We want to find, among 10 crystals of space group Amm2 that contain boron, a crystal with a longitudinal speed of sound of 7.47 km/s, allowing 0.05 km/s either way. The longitudinal speed of sound is calculated one candidate after another with SevenNet-l3i5 in SevenNet. The mean atomic mass is already known for every candidate and is listed in the table below.

```
candidate   mean atomic mass (u)
CoNiB2                     34.81
MnCoB2                     33.87
B4BiP3                     43.14
Ti3VMn4B4                  38.13
FeCoB2                     34.10
TiV3Mn4B4                  38.64
Lu2AlGaB8                  44.43
B4SbP3                     32.24
B4AsP3                     26.39
Fe2CoNi3B6                 34.30
```

For crystals of space group Amm2 that contain boron, earlier results indicate that mean atomic mass and longitudinal speed of sound mostly run against each other. A higher mean atomic mass tends to mean a smaller value of longitudinal speed of sound, and we let this steer the search.

For Fe2CoNi3B6, our first candidate, the result is 7.17 km/s. We are below the target and therefore move to a lower mean atomic mass. For B4SbP3, at 32.24 u, we find 8.75 km/s. A straight line through the last two results puts the target at a mean atomic mass of about 33.91 u. Of the candidates left, MnCoB2 comes nearest with 33.87 u, and it gives 7.94 km/s. We are above the target and therefore move to a higher mean atomic mass. For FeCoB2, at 34.10 u, we find 7.50 km/s. We have therefore found the crystal we were looking for, after four runs in total.